# WN (WC type): the biaxial strain in the (0001) plane needed for a wanted strain normal to the plane

Question: what biaxial strain in the (0001) plane gives WN (WC type) a strain normal to the plane of −1.03 %, within 0.20 %? The runs below use PBEsol as implemented in VASP. Available settings: -3, -1.5, +1.5 and +3 %. Calculations at other settings are not possible.

At −3 %, the result is 2.35 %.

So far the result is too high. Because a crystal that is stretched in a plane usually gets thinner across it, the next run used −1.5 %. It gives 1.27 %.

Fitting a straight line to the last two runs, I expect the target near +1.7 %. The run at +1.5 %, the nearest option, gives −1.13 %.

It matches the target of −1.03 % within the tolerance. Search complete.